Using Tersoff in LAMMPS, I search for the biaxial strain in the (100) plane at which the density of Si7Ge9 (Pm) equals 4.013 g/cm³, within 0.010 g/cm³. For this question, I am limited to -2.4, -1.2, 0, +1.2 and +2.4 %.

At 0 % the calculation gives 4.116 g/cm³. My result is too high at this point. Since stretching a crystal usually lowers its density, the next setting should be +1.2 %. It gives 4.045 g/cm³. The last step went the right way but not far enough, so I go further, to +2.4 %. It gives 3.977 g/cm³. Neither +1.2 % nor +2.4 % gives a result within the tolerance, although the target of 4.013 g/cm³ lies between them and no setting is available in between. The closest is +1.2 % with 4.045 g/cm³. Interpolating linearly, I estimate that the target is reached at about +1.8 %.